Search for a prescribed Young's modulus among crystals of space group Cm that contain selenium

This search identifies, among 11 crystals of space group Cm that contain selenium, a crystal whose Young's modulus equals 49 GPa within 3 GPa, calculating one candidate at a time (PBE, VASP). Each candidate's mean nearest-neighbour distance, taken from earlier calculations, is listed in the table.

| candidate | mean nearest-neighbour distance (Å) |
|---|---|
| Zn6Se5S | 2.441 |
| CsK3Se6 | 2.819 |
| Mg2Cd2TeSe3 | 2.647 |
| Mg3ZnSe4 | 2.540 |
| Cs2Rb2Se3S3 | 2.738 |
| Cd3TeSeS | 2.642 |
| Zn3CdTe2SeS | 2.514 |
| Zn2Cd3TeSe4 | 2.582 |
| ZnBe3TeSe2S | 2.257 |
| Zn3Be3Se2S4 | 2.190 |
| MgZn3Se4 | 2.497 |

Guided by earlier results, in which crystals of space group Cm that contain selenium with a larger mean nearest-neighbour distance mostly show a lower Young's modulus, the search proceeds accordingly. We start with Cs2Rb2Se3S3, whose Young's modulus comes out as 15 GPa. The value is too low. Zn3CdTe2SeS, with a smaller mean nearest-neighbour distance (2.514 Å), gives 56 GPa. A linear estimate places the target near a mean nearest-neighbour distance of 2.552 Å. The closest remaining candidate, Mg3ZnSe4 at 2.540 Å, yields 47 GPa. With this result, the crystal matching 49 GPa is found.